Among 13 films with (10-10) faces, the one with a surface energy of 0.621 J/m², within 0.080 J/m², is sought. The surface energy is calculated with PBE in VASP for one candidate at a time.

The following table lists the mean nearest-neighbour distance of every candidate, as known from earlier calculations.

```
candidate        crystal structure    film  mean nearest-neighbour distance (Å)
Na3Sb(10-10)              P6_3/mmc   9.3 Å                                2.985
MgZnO2(10-10)                 R-3m   4.4 Å                                1.910
AlSb(10-10)               wurtzite   7.6 Å                                2.654
TiS(10-10)               NiAs type  11.3 Å                                2.421
GaInN2(10-10)                 R-3m   3.7 Å                                2.043
CoRu(10-10)                  P-3m1   4.6 Å                                2.473
TiNb2CN2(10-10)              P-3m1  10.7 Å                                2.060
ZrTaC2(10-10)                 R-3m   5.6 Å                                2.083
Zr3CN2(10-10)                P-3m1   8.5 Å                                2.156
FeSe(10-10)              NiAs type   9.9 Å                                2.440
LaY(10-10)                    R-3m   7.4 Å                                3.465
AuPt(10-10)                   R-3m   4.1 Å                                2.705
CdSn2Te3(10-10)              P-3m1  11.6 Å                                2.979
```

Candidates are selected using a trend found in earlier results for films with (10-10) faces: those with a larger mean nearest-neighbour distance mostly have a lower surface energy.

For AuPt(10-10), the first candidate, the calculated surface energy is 1.219 J/m².

A larger mean nearest-neighbour distance is sought in the next candidate because the last result lies above the target. This leads to Na3Sb(10-10), with 2.985 Å, which gives 0.598 J/m².

The target is thereby met within the tolerance, and this crystal is taken as the one looked for.